### Screening crystals that contain ruthenium for a target density of states near the Fermi level

Question: which of 9 crystals that contain ruthenium reaches a density of states near the Fermi level of 0.36 states/eV per atom, to within 0.04 states/eV per atom? Candidates are run one after another with PW91 in FLEUR. The crystal structures were relaxed with PBEsol before these calculations.

Here is the mean atomic mass of every candidate, known beforehand:

```
candidate	structure	mean atomic mass (u)
NiPd2RuGe2	P-4m2	86
Sr2ZrRuO6	P4/mmm	46
La2AlRuO6	Fm-3m	50
NiCu2Ru	I4/mmm	72
Al2CoRu	P4/mmm	53
Ru6WMo	P-6m2	111
CuRu	P4/mmm	82
Ag2RhRu	P4/mmm	105
ZrRuN2	P4/mmm	55
```

Among crystals that contain ruthenium, a higher mean atomic mass has mostly gone with a higher density of states near the Fermi level in earlier results, and the search uses that as a guide.

First up is CuRu. Its density of states near the Fermi level comes out at 1.38 states/eV per atom. That is too high, so next comes a crystal with a lower mean atomic mass: La2AlRuO6, at 50 u. It gives 0.37 states/eV per atom. That matches the target of 0.36 states/eV per atom, so the search ends here.